At which biaxial strain in the (001) plane does the mean nearest-neighbour distance of LuNi4Sn (F-43m) come to 2.5901 Å, within 0.0010 Å? This is determined here with CHGNet 0.3.0 calculations carried out in the chgnet package. The calculations are possible at the settings 0, +0.5, +1 and +1.5 % and at no others.

At 0 %, the first run gives a value of 2.6083 Å.

The search began at one of the two extreme settings, and the value obtained there was too high. This leaves only the settings on a single side as options, and +1 % was run next. It gave 2.5903 Å. The value now agrees with the target of 2.5901 Å within the tolerance, and the search is complete after two runs.